Among 14 crystals of space group R3m, which one has a minimum direct gap of 0.348 eV? The tolerance is 0.080 eV. Candidates are calculated one after another with optB88-vdW in CP2K. The mean nearest-neighbour distance of each candidate is known from earlier calculations. The values are listed below.

| candidate | mean nearest-neighbour distance (Å) |
|---|---|
| Al7Sb2P5 | 2.419 |
| Cd3PbS4 | 2.611 |
| BiSbTeSe2 | 2.972 |
| Al3In2As3P2 | 2.477 |
| WSe2 | 2.557 |
| ZnCdSe2 | 2.543 |
| Al2O3 | 1.878 |
| NaGaTe2 | 3.025 |
| MoS2 | 2.433 |
| SrPbSbI | 3.232 |
| In2O3 | 2.156 |
| Ga2O3 | 1.971 |
| InS | 2.562 |
| LiAgCl2 | 2.419 |

The choice of candidates follows a trend seen in earlier results for crystals of space group R3m. In these, a larger mean nearest-neighbour distance usually comes with a smaller minimum direct gap.

The calculation for InS comes first. It yields 0.476 eV. The target is lower than this result. A candidate with a larger mean nearest-neighbour distance is therefore chosen. Cd3PbS4, at 2.611 Å, gives 1.279 eV. Against the trend, Cd3PbS4 gives a result further from the target. The search goes on, with mean nearest-neighbour distance as a guide but not a rule. The next candidate, BiSbTeSe2, has a larger mean nearest-neighbour distance of 2.972 Å and gives 0.375 eV. The tolerance is met by this crystal. The search took three runs in total.